## Which of the crystals that contain molybdenum had the wanted density of states near the Fermi level

We looked among 9 crystals that contain molybdenum for one whose density of states near the Fermi level came to 0.35 states/eV per atom, within 0.02 states/eV per atom, calculating one candidate after another with rev-vdW-DF2 in Quantum ESPRESSO 7.5. The structures used here had first been relaxed with PBEsol. The table gives the mean atomic mass of each candidate, known in advance.

<table>
<tr><th>candidate</th><th>structure</th><th>mean atomic mass (u)</th></tr>
<tr><td>NbWMo2</td><td>Imm2</td><td>117.2</td></tr>
<tr><td>ZrVMoSi6</td><td>P2</td><td>45.2</td></tr>
<tr><td>TiNbMo2</td><td>Imm2</td><td>83.2</td></tr>
<tr><td>ZrTiMoSi6</td><td>P2</td><td>44.8</td></tr>
<tr><td>Sr2MoO4</td><td>I4/mmm</td><td>47.9</td></tr>
<tr><td>TiNbMo2N4</td><td>Pmmm</td><td>48.6</td></tr>
<tr><td>ZrHfMoSi6</td><td>P2</td><td>59.4</td></tr>
<tr><td>RuMo</td><td>WC type</td><td>98.5</td></tr>
<tr><td>W2Mo</td><td>CdI2 type</td><td>154.5</td></tr>
</table>

For crystals that contain molybdenum, earlier results suggested that a higher mean atomic mass usually meant a higher density of states near the Fermi level, so the search followed that lead.

The calculation for RuMo, the first candidate, gave 0.89 states/eV per atom. Too high, and the search moved to a lower mean atomic mass, choosing ZrTiMoSi6 (44.8 u), which gave 0.27 states/eV per atom. Fitting a straight line to the two latest results gave a mean atomic mass of about 51.7 u. The nearest remaining candidate, TiNbMo2N4 with 48.6 u, yielded 0.59 states/eV per atom. The value was too high, pointing to a lower mean atomic mass. The next candidate, ZrVMoSi6 with 45.2 u, gave 0.37 states/eV per atom. This was the crystal in question, since its value lay within the tolerance of the target.